# Locating the share of Ba replaced by Ca that yields a desired mean nearest-neighbour distance for BaTiO3 (cubic perovskite)

At which share of Ba replaced by Ca does the mean nearest-neighbour distance of BaTiO3 (cubic perovskite) reach 2.10 Å, within 0.01 Å? We answer this with rigid-ion Morse calculations in LAMMPS 22 Jul 2025. Only the settings 0, 25, 50, 75 and 100 % are admissible for the calculations.

The search begins at 0 %, with a result of 2.17 Å.

The first run used a setting at one end of the available range and gave a value above the target, so only settings on one side remain. The next run, at 25 %, gives 2.15 Å.

The change was in the right direction but too small. Moving further, to 50 %, yields 2.12 Å.

The last two results, joined by a straight line, meet the target at roughly 67 %. At 75 %, the nearest setting, the calculation yields 2.10 Å.

The search is complete after four runs, since this value matches the target within the tolerance.